Our question: at what uniaxial strain along z does the volume per atom of Pd (fcc) reach 14.80 Å³, within 0.02 Å³? We answer it with r2SCAN calculations in the unnamed plane-wave code. Our choice is limited to -3, -2.5, -2, -1, -0.5 and 0 %. Any other setting is outside what we can compute.

The first run is at 0 %. It gives 14.95 Å³. Physics tells us that stretching a crystal usually gives it more volume. The value is too high, so we step to -1 %. The result is 14.80 Å³. This is within the tolerance, and the search ends. In total we made two runs.